Below, the biaxial strain in the (001) plane is varied for OsSnO (Pmn2_1) until its band gap lies within 0.020 eV of 0.452 eV. The calculations were done in VASP with r2SCAN. The atomic positions and cell shapes were taken from a prior relaxation with PBEsol. Calculations are available only at the following settings: -1.2, 0, +1.2 and +2.4 %.

The first run, at +1.2 %, gives 0.698 eV. This value is too high. With only one run we cannot tell in which direction to move, so we try -1.2 % next and get 0.440 eV.

With this result the target of 0.452 eV is met, and the search ends. Interpolation between the runs places an exact 0.452 eV at about -1.09 %.